### Tuning the volume per atom of RhSi (P2_1/c) by strain along [001] under uniaxial stress

At which strain along [001] under uniaxial stress does RhSi (P2_1/c) have a volume per atom of 13.147 Å³? Tolerance 0.010 Å³. Runs use PBE in VASP. The available settings are -3.6, -2.4, -1.2 and 0 %. Nothing in between can be run.

Initial setting 0 %. Got 13.438 Å³. -2.4 % is next, because stretching a crystal usually gives it more volume and the value so far is too high. It gives 13.239 Å³. A line through the last two points hits the target near -3.5 %. Closest option is -3.6 %. Got 13.142 Å³. Close enough to 13.147 Å³. Search done after three runs.